## Finding the pressure that gives Zr2ZnInNi (Cmmm) the wanted lattice parameter b

The question here is what pressure brings the lattice parameter b of Zr2ZnInNi (Cmmm) to 10.0675 Å, to within 0.0200 Å. Calculations with PET-OMAD-S in UPET answer it. The runs are limited to the following settings: 0, 2.5, 5 and 10 GPa.

Starting point 0 GPa, result 10.2174 Å. The value so far is too high. Since pressure usually shortens the lattice parameters, the next run goes to 5 GPa, which gives 10.0739 Å. That meets the target of 10.0675 Å within the tolerance. The search is finished.